Calculations with SevenNet-l3i5, performed in SevenNet 0.13.0, are used to find the shear strain between [11-20] and [0001] that brings the mean nearest-neighbour distance of TiTaC2 (R-3m) to 2.1670 Å within 0.0030 Å. The settings accessible to the calculations are restricted to 0, +1.8, +3.6 and +5.4 %.

The first calculation, at 0 %, gives 2.2010 Å.

Since the value at the extreme setting used first was too high, the search was continued on the only remaining side, with +1.8 %. A value of 2.1839 Å was obtained.

The last two runs define a straight line that meets the target near +3.6 %. The closest setting that can be used is +3.6 %, which gives 2.1669 Å.

Since the deviation from 2.1670 Å is within the tolerance, this setting was accepted and the search was terminated after three runs.